The aim here is to find the pressure at which GaB2AsN2 (P3m1) has a lattice parameter c of 7.457 Å to within 0.005 Å. We address this with LDA in SIESTA. Runs are available at 0, 2.5, 5, 7.5 and 10 GPa and at no other settings.

Our first calculation was done at 5 GPa. It yields 7.483 Å. The value so far is too high. Since pressure usually shortens the lattice parameters, the next run moved to 7.5 GPa, which gave 7.460 Å. This is within the tolerance of the target value, so the search ends here after two runs.